**The mean nearest-neighbour distance across crystals of space group P4/mmm and a match to the target**

I went looking among 12 crystals of space group P4/mmm for one with a mean nearest-neighbour distance of 2.75 Å (tolerance 0.01 Å), running UPET with PET-OMat-S on one candidate after another. I already had the mean atomic mass for all of them:

\begin{tabular}{lr}
\hline
candidate & mean atomic mass (u) \\
\hline
Fe3Ni & 56.56 \\
Cr5AlSi4 & 39.93 \\
BePbS2 & 70.08 \\
MnPd2Sb & 97.38 \\
SrMgF4 & 31.32 \\
Ti3Rh2Mo & 74.23 \\
Mn2Ni5Pt & 74.80 \\
ZnAlPd6 & 91.36 \\
BaGa4Cu3 & 75.86 \\
Mn2PdRh & 79.80 \\
AlInPt5 & 159.60 \\
CaTi2PbS6 & 53.54 \\
\hline
\end{tabular}

For crystals of space group P4/mmm, previous results suggest that a higher mean atomic mass tends to mean a larger mean nearest-neighbour distance, and I picked candidates accordingly.

The first candidate was MnPd2Sb. Its mean nearest-neighbour distance is 2.83 Å.

Too high. Next I took Mn2PdRh, whose mean atomic mass is lower (79.80 u), and got 2.66 Å.

The last two points, on a straight line, suggest a mean atomic mass of about 89.11 u. Among those left, ZnAlPd6 is nearest with 91.36 u. It came out at 2.75 Å.

That makes this the crystal I was after, matching 2.75 Å closely enough.